Exercise: at which share of In replaced by Ga does the Debye temperature of In2AsP (P-4m2) reach 232 K, within 4 K? We answer this with calculations using SevenNet-0 in SevenNet. Calculations are available only at 0, 25, 50, 75 and 100 %.

Start with 75 %. The calculation returns 282 K.

We are too high, but one run cannot show the way. The next run is at 25 %. It gives 242 K.

We moved in the right direction but fell short. We go on to 0 %. The result is 231 K.

The target of 232 K is reached within the tolerance. The search ends after three runs.